### Locating a crystal with a specified maximum zone-centre phonon frequency without LO shift among crystals of space group Amm2

Calculations with PET-OMAD-S in UPET 0.3.1 were made, one candidate at a time, to find which of 10 crystals of space group Amm2 reached a maximum zone-centre phonon frequency without LO shift of 431.32 cm⁻¹, within 20.00 cm⁻¹. The following table lists the known mean atomic mass of each candidate.

| candidate | mean atomic mass (u) |
|---|---|
| Ga4BiSb3 | 106.6 |
| GeSnSbCl | 87.1 |
| Ca2GaGe | 55.6 |
| Ti2NbVSi8 | 38.7 |
| Si5Pb3 | 95.3 |
| Si2Sn3C3 | 56.0 |
| In2Cu3Au3 | 126.4 |
| Ti3WSi8 | 46.0 |
| Si7C | 26.1 |
| Al4BiP3 | 51.2 |

Among crystals of space group Amm2, earlier results had shown that a higher mean atomic mass was mostly accompanied by a lower maximum zone-centre phonon frequency without LO shift. I used this to choose the next candidate. First, Ti3WSi8 was calculated, with a result of 456.28 cm⁻¹. To bring the value down, the search moved to a higher mean atomic mass: Al4BiP3, with 51.2 u, gave 428.96 cm⁻¹. This crystal met the target within the tolerance, which concluded the search after two runs.